Our question: among 11 crystals that contain rhodium, which one has a linear thermal expansion coefficient at 300 K of 8.22 ×10⁻⁶/K, to within 0.20 ×10⁻⁶/K? Each candidate is calculated separately with PET-OMAD-S in UPET. The table below lists the shear modulus of each candidate, taken from earlier calculations.

| candidate | shear modulus (GPa) |
|---|---|
| PdRh3 (Cu3Au type) | 131 |
| LaRh3B (Pm-3m) | 59 |
| Ag3Rh (Cu3Au type) | 35 |
| Al4RhIr3 (Im-3m) | 111 |
| Cu3Rh (Cu3Au type) | 57 |
| Sc3Au2Rh (P-3m1) | 42 |
| AlRh (CsCl type) | 99 |
| Pt3Rh (Cu3Au type) | 85 |
| Sc2Al5Rh (I4/mmm) | 70 |
| Au3Rh (Cu3Au type) | 31 |
| Al3Co2Rh (P-3m1) | 99 |

A useful pattern from earlier results: among crystals that contain rhodium, a higher shear modulus mostly comes with a smaller linear thermal expansion coefficient at 300 K. We will use this as a guide.

Starting with Sc3Au2Rh, we get a linear thermal expansion coefficient at 300 K of 11.84 ×10⁻⁶/K.

Too high. The next candidate should have a higher shear modulus, so we take Pt3Rh, at 85 GPa, and get 8.20 ×10⁻⁶/K.

We are now close enough to the target of 8.22 ×10⁻⁶/K, and this crystal is the one we wanted.